# Finding a crystal with a set change in volume per atom among tin-doped crystals that contain carbon

The task is to pick out, from 12 tin-doped crystals that contain carbon, a crystal whose change in volume per atom is 8.43 % within 0.08 %. Candidates are run one after another with SevenNet-0 in SevenNet 0.13.0. The candidates and their distances to the site's neighbours, known from earlier runs:

```
candidate   crystal structure                      defect  mean distance to neighbours (Å)
TaNb2CN2                 P3m1  Sn-doped, cell of 24 atoms                             2.39
Si14GeC                  P3m1  Sn-doped, cell of 64 atoms                             2.54
Ti3GeC2              P6_3/mmc  Sn-doped, cell of 48 atoms                             2.98
Zr2InC               P6_3/mmc  Sn-doped, cell of 32 atoms                             3.27
Hf3Ti3C2N4                 Cm  Sn-doped, cell of 36 atoms                             2.34
SiC                  wurtzite  Sn-doped, cell of 48 atoms                             2.10
Zr3CN2                  P-3m1  Sn-doped, cell of 24 atoms                             2.46
AlInCO                   P3m1  Sn-doped, cell of 36 atoms                             2.15
Ti5Al2C3                 R-3m  Sn-doped, cell of 40 atoms                             3.01
C                        Ia-3  Sn-doped, cell of 32 atoms                             1.97
TaNbC                    P2/m  Sn-doped, cell of 24 atoms                             2.59
HfTi2CN2                 Imm2  Sn-doped, cell of 30 atoms                             2.30
```

Past results for tin-doped crystals that contain carbon: where the distance to the site's neighbours is larger, the change in volume per atom is mostly smaller. Choosing candidates on that basis.

1. For Sn-doped Zr2InC, taken first, the calculated change in volume per atom is -0.18 %.
2. Result below target. Next candidate Sn-doped C, whose distance to the site's neighbours of 1.97 Å is smaller. It gives 8.41 %.

Sn-doped C gives 8.41 %, close enough to 8.43 %. Stopping here, two runs in all.